**Mean nearest-neighbour distance of Al4PN3 (Pm) as a function of biaxial strain in the (001) plane**

Task: find the biaxial strain in the (001) plane at which Al4PN3 (Pm) has a mean nearest-neighbour distance of 1.9528 Å, give or take 0.0008 Å. Each run uses PET-MAD-S 1.6 in UPET 0.3.1. Runs are only possible at 0, +0.5, +1 and +1.5 %.

Run one, at 0 %, returns 1.9506 Å. So far the value is too low. Since stretching a crystal usually moves its atoms apart, the search moves to +1 %. The result is 1.9583 Å. A straight line through the last two runs reaches the target at about +0.29 %. The nearest setting available is +0.5 %. It gives 1.9545 Å. Here no setting is good enough. The target, 1.9528 Å, lies between the results for 0 % and +0.5 %, which are neighbours. Both are outside the tolerance. Of the two, +0.5 % comes closest with 1.9545 Å. Interpolating linearly, the target would be reached at about +0.28 %.